## Finding the strain along [0001] under uniaxial stress that gives InN (wurtzite) a chosen uniaxial stress

Here the strain along [0001] under uniaxial stress serves as the setting to be tuned. The goal is a uniaxial stress of 1.89 GPa for InN (wurtzite), within 0.20 GPa, as calculated with PBEsol in VASP 6.6.1. The calculations are available only at the following settings: -1, -0.5, +0.5 and +1 %.

The first run, at +0.5 %, gives 0.88 GPa.

The value obtained so far was too low. It is known that more stretching needs more tensile stress. The next run therefore used +1 %, on the side this points to. It gave 1.77 GPa.

This value is within the tolerance. The search ends after two runs.